# Value of pressure giving a required longitudinal speed of sound for Al4C3 (R-3m)

At which pressure does the longitudinal speed of sound of Al4C3 (R-3m) reach 11.047 km/s, within 0.040 km/s? Calculations with PBEsol in Quantum ESPRESSO answer this. The settings open to calculation are 0, 4, 8, 12 and 16 GPa, and no others.

The first run, at 12 GPa, gives 10.893 km/s.

Too low. With one run the direction is unknown, so a second run is made at 4 GPa: 10.542 km/s.

A linear estimate through the last two results gives about 15.5 GPa. Nearest available is 16 GPa: 11.044 km/s.

The result is within the tolerance, and the search stops.